Calculations with PBE in VASP 6.6.1 are used to find at which biaxial strain in the (11-20) plane the volume per atom of Ni3S2 (R32) equals 13.91 Å³, within 0.03 Å³. Calculations are available only at 0, +1.2, +2.4 and +3.6 %.

At +2.4 %, the first calculation gives 13.85 Å³. So far the value is too low. It is known that stretching a crystal usually gives it more volume, and this points to +3.6 % as the next setting. The calculation there gives 14.02 Å³. No available setting meets the target of 13.91 Å³. Its value lies between the results for the neighbouring settings +2.4 % and +3.6 %, but both miss the tolerance. The nearest is +2.4 %, at 13.85 Å³, and a linear interpolation places the target at about +2.8 %.